This section seeks the biaxial strain in the (11-20) plane that brings the in-plane stress of PdTeSe (P3m1) to −0.9 GPa within 0.2 GPa, using a series of PBE+D3(BJ) calculations in VASP 6.6.1. The set of settings at which calculations were possible is limited to -2, -1, +1 and +2 %.

The starting point is +2 %, for which the calculation returns 1.7 GPa. At this stage the result is too high. It is known that more stretching needs more tensile stress, and the search therefore moves to −1 %. This setting gives −1.0 GPa. With this result inside the tolerance, the search is complete after two runs.